## Na3AsS4 (I-43m): locating the thickness of a film with (001) faces that yields a chosen ionisation energy

Target for this series: an ionisation energy of 5.968 eV for Na3AsS4 (I-43m), within 0.010 eV, by adjusting the thickness of a film with (001) faces. Calculations are done with LDA in CP2K 2026.2. Prior to these calculations, all structures had been relaxed using PBEsol. No settings other than 7, 10.5, 14 and 17.5 Å could be computed in this series.

A first calculation was made at 17.5 Å. It gave 5.929 eV.
Since the first run already sat at the end of the range and fell short of the target, the only settings left to test are on the opposite side. Setting 10.5 Å was taken next and gave 5.974 eV.
The result agrees with the target of 5.968 eV within the tolerance, so no further runs are needed. The search took two runs.